## Search for a target volume per atom among crystals that contain tungsten

The aim is a crystal among 12 crystals that contain tungsten whose volume per atom is 21.35 Å³, within 0.20 Å³. The volume per atom is obtained with PBE+D3(BJ) in VASP 6.6.1 for one candidate after another.

The table lists the known mean atomic mass of every candidate.

```
candidate          mean atomic mass (u)
Nb3WSe8 (Imm2)                     91.2
ReWMo2S8 (Pm)                      68.2
TiWSe3S (P3m1)                     83.4
WMoTe2Se2 (Pm)                    115.5
TiW3Te2Se6 (Pmm2)                 110.7
WSbBr (P-6m2)                     128.5
VW3Se2S6 (P3m1)                    79.4
Re2W2TeSe7 (Pm)                   118.4
WSeS (P6_3mc)                      98.3
VWAs2Cl2 (P-6m2)                   75.9
TaWMo2S8 (Pmm2)                    67.8
W3MoTe2Se3S3 (Pm)                 103.0
```

Among crystals that contain tungsten, a higher mean atomic mass has mostly gone with a larger volume per atom in earlier results. The search uses this to pick the next candidate.

WMoTe2Se2 comes first and gives a volume per atom of 22.23 Å³. The target lies below this value, so W3MoTe2Se3S3, at a lower mean atomic mass of 103.0 u, is calculated next: 20.07 Å³. A straight line through the last two points suggests a mean atomic mass of about 110.4 u, so TiW3Te2Se6, with 110.7 u, is next. It gives 21.27 Å³. This is the crystal that was looked for, and the search ends.